## Solving for the biaxial strain in the (0001) plane at which WSnSe4 (P-6m2) reaches a target strain normal to the plane

The target is a strain normal to the plane of −2.6 % for WSnSe4 (P-6m2), within 0.3 %. The setting to vary is the biaxial strain in the (0001) plane. Each run uses rev-vdW-DF2 in VASP 6.6.1. We can run the calculation at -2.4, -1.2, +1.2 and +2.4 %, and at no other setting.

The first run is at −1.2 %. It gives 1.0 %. The value so far is too high. We know that a crystal that is stretched in a plane usually gets thinner across it. The next setting is therefore +2.4 %. It gives −2.6 %. The result is close enough to −2.6 %. No further run is needed.